The formation energy of GaIn3O6 (R3) is to reach -2.112 eV/atom within 0.060 eV/atom. The share of In replaced by Al needed is found by calculations with MACE-MPA-0 in MACE. Calculations can be run at 0, 33.3, 66.7 and 100 % and at no other settings.

At 0 % the value is -1.769 eV/atom. 33.3 % is tried next, as the first run, made at the outermost setting, came out too high and left settings on one side only. Result: -2.088 eV/atom. The search is complete after two runs, as this result lies within tolerance.